There are 16 crystals that contain silver to choose from. We want one with a Fermi velocity of 3.102 ×10⁵ m/s, give or take 0.300 ×10⁵ m/s. Each candidate is calculated in turn with PBE in VASP.

Earlier calculations supply one number per candidate: its mean nearest-neighbour distance. The table gives these numbers.

<table>
<tr><th>candidate</th><th>structure</th><th>mean nearest-neighbour distance (Å)</th></tr>
<tr><td>NiAgIr2</td><td>P4mm</td><td>2.643</td></tr>
<tr><td>AgMo</td><td>Cmmm</td><td>2.663</td></tr>
<tr><td>Al2CoAg</td><td>R3m</td><td>2.603</td></tr>
<tr><td>AlAgAu</td><td>R3m</td><td>2.684</td></tr>
<tr><td>TiAlNiAg</td><td>P4mm</td><td>2.596</td></tr>
<tr><td>In3Ag</td><td>P4/mmm</td><td>3.115</td></tr>
<tr><td>InCuAgPd</td><td>P3m1</td><td>2.741</td></tr>
<tr><td>FeAgSeO</td><td>R3m</td><td>2.338</td></tr>
<tr><td>Cd2CuAg</td><td>P4/mmm</td><td>2.830</td></tr>
<tr><td>In3Ag</td><td>P-6m2</td><td>3.089</td></tr>
<tr><td>AgInTe2</td><td>P4/mmm</td><td>3.011</td></tr>
<tr><td>Ag2BiSb</td><td>P-6m2</td><td>2.880</td></tr>
<tr><td>InAgSn2</td><td>C2/m</td><td>3.055</td></tr>
<tr><td>AlNiAgRu</td><td>F-43m</td><td>2.636</td></tr>
<tr><td>NiAg2Pd</td><td>Pmmm</td><td>2.744</td></tr>
<tr><td>TiAg</td><td>WC type</td><td>2.853</td></tr>
</table>

A rule of thumb guides the next pick. In earlier results for crystals that contain silver, those with a larger mean nearest-neighbour distance mostly have a higher Fermi velocity.

1. The first candidate is AlNiAgRu. Its Fermi velocity comes out at 2.556 ×10⁵ m/s.
2. Too low. AgMo has a larger mean nearest-neighbour distance, namely 2.663 Å, so it comes next. It gives 5.431 ×10⁵ m/s.
3. That is too high. So the next crystal should have a smaller mean nearest-neighbour distance. We pick NiAgIr2, with 2.643 Å. It gives 2.875 ×10⁵ m/s.

That matches the target of 3.102 ×10⁵ m/s. The search ends here, after three runs.